Dependence of the transverse speed of sound of RuGe (CsCl type) on the share of Ge replaced by Al and choice of a working point

We look for the share of Ge replaced by Al that brings the transverse speed of sound of RuGe (CsCl type) to 3.0 km/s within 0.1 km/s, calculating with PET-OMAD-S in UPET 0.3.1. Calculations are available only at the following settings: 0, 25, 50, 75 and 100 %.

The first run, at 50 %, gives 3.2 km/s.

The value is too high so far. To learn how it responds, the next run is at 25 %, giving 3.0 km/s.

With this the target of 3.0 km/s is met within the tolerance, and the search is complete.